Which of 13 crystals that contain gallium has a minimum direct gap of 0.460 eV, within 0.100 eV? To find out, we calculate the minimum direct gap of one candidate after another with WC in GPAW 26.7.0. Before these calculations, all structures were relaxed with PBE. Known values of the mean atomic mass for the candidates are collected in this table.

```
candidate,mean atomic mass (u)
GaHgO2 (Cmmm),75.58
AlGaBN3 (C222_1),24.92
GaN (wurtzite),41.87
ScAlGa2O6 (R3),30.74
GaAlN2 (P3m1),31.18
GaFeO3 (R-3),34.71
AlGaBP3 (C222_1),33.41
YGaInN3 (Imm2),52.58
AlGaBAs3 (C222_1),55.38
Sc2GaInCd2O8 (C2/m),44.80
ScGa2B3N6 (P3m1),25.07
Ga5AsP4 (Cm),54.74
Ga2Se3 (Cc),75.27
```

For crystals that contain gallium, previous results indicate that the minimum direct gap is mostly smaller where the mean atomic mass is higher. This trend is used to choose candidates. We start with AlGaBP3, which gives 1.336 eV. Since the value is too high, the next candidate is YGaInN3, with a higher mean atomic mass of 52.58 u. Its result is 0.513 eV. This crystal therefore meets the requirement, which completes the search.